The question here is at which biaxial strain in the (010) plane the volume per atom of TaReMo2S8 (Pmm2) reaches 17.600 Å³, within 0.030 Å³. Calculations with rev-vdW-DF2 in VASP are used to answer it. Runs are possible at -1.5, -1, -0.5 and 0 % and at no other setting.

The search begins at 0 %. The result is 17.833 Å³. The value so far is too high. Since stretching a crystal usually gives it more volume, the next run moves to -1 %, which gives 17.505 Å³. From the last two runs, a linear estimate places the target near -0.71 %. The run at -0.5 %, the nearest available setting, gives 17.668 Å³. No available setting meets the tolerance. The target of 17.600 Å³ lies between the results for the neighbouring settings -1 % and -0.5 %, but neither result is close enough. The nearer one is -0.5 %, at 17.668 Å³. A straight line between the two results reaches 17.600 Å³ at about -0.71 %.